Which of 12 gallium vacancies has a defect formation energy of 3.269 eV, within 0.300 eV? The defect formation energy is calculated for one candidate at a time with PBEsol in VASP 6.6.1. The table below gives the outward shift of the neighbours of each candidate, taken from earlier calculations.

| candidate | crystal structure | defect | mean outward shift of neighbours (Å) |
|---|---|---|---|
| Al3Ga2InN6 | P3m1 | Ga vacancy (site 2 of 2), cell of 35 atoms | 0.23 |
| AlGa3In2N6 | Cm | Ga vacancy (site 3 of 3), cell of 23 atoms | 0.18 |
| Sc2GaN3 | P3m1 | Ga vacancy (site 1 of 2), cell of 35 atoms | 0.53 |
| ScGa2InO6 | P-3m1 | Ga vacancy, cell of 29 atoms | 0.12 |
| LaGaO3 | R-3c | Ga vacancy, cell of 29 atoms | 0.05 |
| Ga6AsP2N3 | Cm | Ga vacancy (site 5 of 6), cell of 23 atoms | -0.08 |
| Ga4InSb5 | R3m | Ga vacancy (site 3 of 4), cell of 29 atoms | -0.34 |
| Al2Ga2InN5 | R3m | Ga vacancy (site 2 of 2), cell of 29 atoms | 0.23 |
| Ga2CdO4 | spinel | Ga vacancy, cell of 27 atoms | 0.24 |
| Ga4SeS3 | Pm | Ga vacancy (site 4 of 4), cell of 31 atoms | 0.03 |
| Al4GaN5 | R3m | Ga vacancy, cell of 39 atoms | 0.16 |
| AlGa6As7 | R3m | Ga vacancy (site 2 of 6), cell of 41 atoms | -0.28 |

For gallium vacancies, earlier results link outward shift of the neighbours and defect formation energy. A larger outward shift of the neighbours usually comes with a higher defect formation energy. The next candidate is chosen on this basis.

The first candidate is the Ga vacancy in Ga4InSb5. Its defect formation energy comes out at 1.914 eV.

The value is too low. So the next pick is the Ga vacancy in AlGa6As7, whose outward shift of the neighbours is larger, at -0.28 Å. It gives 3.147 eV.

This crystal meets the target of 3.269 eV. The search stops here.